# A screen of crystals of four elements for a chosen shear modulus

The question was which of 16 crystals of four elements had a shear modulus of 70.02 GPa, within 4.00 GPa. We calculated the shear modulus one candidate at a time, with PBE in the unnamed plane-wave code.

Earlier calculations gave the mean nearest-neighbour distance of each candidate. The table lists them.

```
candidate    structure  mean nearest-neighbour distance (Å)
Mg3ZnSe3S          R3m                                 2.47
Mg6BiSbAs2        Fmm2                                 2.76
BaHfTi2O6       P4/mmm                                 2.09
GaIn3Sb2As2       Fmm2                                 2.64
Ge3PbTeSe3          Cm                                 2.71
ScAl2GaO6           R3                                 1.93
ZrZnCu2S4          I-4                                 2.34
WMoSi2Ge2         Cmmm                                 2.64
Sc4AlInN6         C2/m                                 2.19
Al2GaInSb4       P-4m2                                 2.72
Li2NbSbO6          R-3                                 1.99
Mg6Te2SeS3        P31m                                 2.54
Si6Ge2SnC3          Cm                                 2.07
GaIn3As2P2         R3m                                 2.53
MgPb2TeSe2        Immm                                 2.97
ZrTiN2O             Cc                                 1.97
```

We relied on a trend seen in crystals of four elements. Where the mean nearest-neighbour distance was larger, the shear modulus was mostly lower. The next candidate was picked on that basis.

The search began with ZrZnCu2S4, which gave 18.88 GPa. This was too low. We picked ZrTiN2O, with a smaller mean nearest-neighbour distance of 1.97 Å. The result was 85.68 GPa. A linear estimate placed the target at a mean nearest-neighbour distance of about 2.06 Å. Among the remaining crystals, Si6Ge2SnC3 was closest at 2.07 Å. It came out at 72.27 GPa. The crystal matched the target. We stopped here.